Goal: a volume per atom of 18.163 Å³ for ZrHfW2Mo2 (Imm2), within 0.020 Å³, by tuning the biaxial strain in the (001) plane. Calculations: PBEsol in Quantum ESPRESSO 7.5. The settings open to me are 0, +0.75, +1.5 and +2.25 %, and nothing else.

Run 1 at +1.5 %: 18.058 Å³. Result is too low. From physics, stretching a crystal usually gives it more volume. Next I ran +2.25 %, and it gave 18.174 Å³. This is within tolerance, so the search ends after two runs. For exactly 18.163 Å³, interpolation between runs gives a setting of about +2.179 %.